Candidates among crystals of space group P3m1 for a specified elastic constant C13

Which of 12 crystals of space group P3m1 has an elastic constant C13 of 58 GPa, within 6 GPa? I calculate the elastic constant C13 one candidate at a time with PET-OMat-S in UPET.

Earlier calculations supply the following mean nearest-neighbour distances for the candidates.

| candidate | mean nearest-neighbour distance (Å) |
|---|---|
| AlGaIn6N8 | 2.03 |
| Al2InSbAs2 | 2.54 |
| RbNaNbSe2 | 2.87 |
| Hf5NbCN5 | 2.26 |
| Al3CoCu | 2.43 |
| HfTaAlN3 | 2.13 |
| MgPbSeS | 2.60 |
| TaVMoP3 | 2.45 |
| In6SbAs4P | 2.67 |
| ZnPbS2 | 2.49 |
| CuAgRu | 2.65 |
| LaScO3 | 2.19 |

Earlier results for crystals of space group P3m1 show that those with a larger mean nearest-neighbour distance mostly have a lower elastic constant C13. I use this to guide the choice.

Starting with MgPbSeS, I obtain 34 GPa. Too low. I pick ZnPbS2, with a smaller mean nearest-neighbour distance of 2.49 Å, and get 19 GPa. ZnPbS2 moved the result further from the target, so the mean nearest-neighbour distance alone is not a reliable guide. Since the value falls short, I move to a smaller mean nearest-neighbour distance and choose Hf5NbCN5 (2.26 Å). The result is 177 GPa. Drawing a straight line through the last two points, I expect the target at a mean nearest-neighbour distance of roughly 2.43 Å. I pick Al3CoCu (2.43 Å) and get 57 GPa. The result is close enough to 58 GPa. I take this crystal as the answer.